**Which of the films with (11-20) faces has the wanted electron affinity?**

Using PBE in SIESTA, we search 13 films with (11-20) faces for one with an electron affinity of 4.369 eV, allowing a deviation of 0.100 eV. Candidates are calculated one at a time. Note the two steps: the structures were relaxed with LDA, and the properties were calculated afterwards with a different method. The table below collects the band gap of the candidates, taken from earlier calculations.

| candidate | crystal structure | film | band gap (eV) |
|---|---|---|---|
| InAs(11-20) | wurtzite | 4.3 Å | 1.85 |
| Li3Sb(11-20) | P6_3/mmc | 9.1 Å | 0.68 |
| ScAlN2(11-20) | P-6m2 | 7.0 Å | 1.26 |
| Si2Ge5C(11-20) | P3m1 | 9.4 Å | 0.18 |
| ZnCdSe2(11-20) | P3m1 | 8.1 Å | 2.14 |
| BaCuP(11-20) | P6_3/mmc | 4.1 Å | 0.94 |
| Ge3C(11-20) | R3m | 3.6 Å | 0.50 |
| LaYO3(11-20) | P-3m1 | 7.5 Å | 3.20 |
| Ga2GeTe(11-20) | R3m | 8.3 Å | 0.64 |
| AlGa4As3P2(11-20) | R3m | 7.8 Å | 1.09 |
| Sc2InN3(11-20) | P3m1 | 5.2 Å | 1.05 |
| MgSnN2(11-20) | R3m | 6.7 Å | 0.46 |
| Ga2AsP(11-20) | R3m | 7.8 Å | 1.09 |

Among films with (11-20) faces, earlier results suggest that the electron affinity is mostly smaller when the band gap is larger. The search makes use of this trend.

For Ge3C(11-20), the first candidate, the calculated electron affinity is 4.003 eV. Too low. The next choice is Si2Ge5C(11-20), with a smaller band gap of 0.18 eV, and it yields 4.348 eV. The search ends here, as this crystal matches what we were looking for.